The aim is to find the biaxial strain in the (010) plane that brings the in-plane stress of Ag2PdO2 (Immm) to 3.14 GPa, with a tolerance of 0.30 GPa. Runs were done with r2SCAN+rVV10 in VASP 6.6.1. Calculations can be carried out at -2, -1, +1 and +2 % only.

Starting at +1 %, the result is 1.61 GPa. The value so far is too low. Since more stretching needs more tensile stress, the next run uses +2 %, which gives 2.93 GPa. That lies within the tolerance, and no further runs were needed.